Using VASP with PBE, I looked for the biaxial strain in the (001) plane at which the density of Zr2NbO6 (Immm) came to 6.290 g/cm³, allowing a deviation of 0.010 g/cm³. I was limited to runs at -2.4, -1.6, -0.8 and 0 %, so no intermediate settings were tried.

I started at 0 %, which gave 6.271 g/cm³. With the result too low, I used the fact that stretching a crystal usually lowers its density to pick the side of the next step. −1.6 % gave 6.377 g/cm³. The target was bracketed by the runs at −1.6 % and 0 %. A run at −0.8 %, between those, gave 6.323 g/cm³. No setting hit the target. The results for −0.8 % and 0 %, which are neighbours among the available settings, bracketed 6.290 g/cm³, but neither was within the tolerance. The closest was 0 % at 6.271 g/cm³, and a straight line between the two results reaches the target at about −0.29 %.